This search looked for the share of Sb replaced by As that brought the mean nearest-neighbour distance of GaAlSb2 (R3m) to 2.540 Å, within 0.010 Å, using PBE calculations in VASP 6.6.1. No runs were possible at settings other than 0, 25, 50, 75 and 100 %.

At 25 %, the first result was 2.615 Å. The result lay above the target, and a second point was needed to find the direction. At 75 % the value was 2.507 Å.

From the last two runs, a linear estimate placed the target near 60 %. The closest setting that could be used was 50 %, where the value was 2.543 Å. Since this lay within the tolerance, the search was complete.